### Dependence of the lattice parameter a of HfSiC2 (R3m) on share of Hf replaced by Ti

The target is a lattice parameter a of 3.2202 Å for HfSiC2 (R3m), to within 0.0080 Å. The setting varied is share of Hf replaced by Ti, and each run uses PBE in GPAW. The data cover the settings 0, 33.3, 66.7 and 100 % and no others.

Starting at 0 % yields 3.3184 Å. Too high a value at the very first setting, which lies at one end of the range, leaves settings on one side only. Of these, 66.7 % is tried next and gives 3.2345 Å. The last step went the right way but not far enough, so the next run goes further, to 100 %. It gives 3.1963 Å. The search ends without a match. The target of 3.2202 Å falls between the results for 66.7 % and 100 %, two neighbouring settings, and neither is within the tolerance. 66.7 % is closer, with 3.2345 Å, and a straight line between the results meets the target at about 79 %.